The aim was to find, among 10 crystals that contain barium, a crystal whose minimum direct gap is 2.938 eV to within 0.200 eV. Each candidate was calculated separately using HSE06 in VASP 6.6.1. Structural relaxation was carried out separately, with PBE, prior to these calculations.

Below, the candidates are listed with their mean atomic mass, known in advance.

```
candidate           mean atomic mass (u)
BaSrF4 (P4/mmm)                       50
Ba6SiTeN2 (P-6m2)                    101
Ba2ScTaO6 (Pmm2)                      60
BaLa3Sb3S (P-6m2)                    119
Ba3WS6 (Fm-3m)                        79
Ba2YCu5S6 (C2/m)                      62
Ba3ZrTi2O9 (Amm2)                     50
BaLi2I4 (P-42m)                       94
BaSc2SnO6 (R3)                        44
BaTi2PbO6 (P4/mmm)                    54
```

For crystals that contain barium, previous results indicate that the mean atomic mass and the minimum direct gap tend to move in opposite directions: where the mean atomic mass is higher, the minimum direct gap is mostly smaller. This informs the order of candidates.

For the first candidate, Ba3ZrTi2O9, the minimum direct gap comes out as 4.057 eV. The value is too high. Moving to a higher mean atomic mass, the next candidate was Ba2YCu5S6, with 62 u, and it gave 2.134 eV. Too low, so BaTi2PbO6 was next, as its mean atomic mass of 54 u is lower. The result was 3.171 eV. Draw a straight line through the last two points. It reaches the target at a mean atomic mass of roughly 56 u. Ba2ScTaO6, at 60 u, is the closest match left. It gives 2.887 eV. With this result, the crystal sought has been found, after four runs.